For Mg4ZnSnO6 (P2/m), the aim is a density of 4.999 g/cm³, within 0.010 g/cm³, and the quantity to be varied is the pressure. The calculations were carried out at the PBEsol level in VASP 6.6.1. Calculations are, however, available only at 0, 2, 4 and 6 GPa, so the answer must be drawn from these settings alone.

The calculation at 0 GPa returns 4.935 g/cm³. Because pressure raises the density, a value that is too low indicates which side of the range to explore. The next run, at 2 GPa, yields 5.003 g/cm³. As this is within the tolerance of the target, the search is complete, having required two runs in all. Interpolation indicates that exactly 4.999 g/cm³ lies at about 1.88 GPa.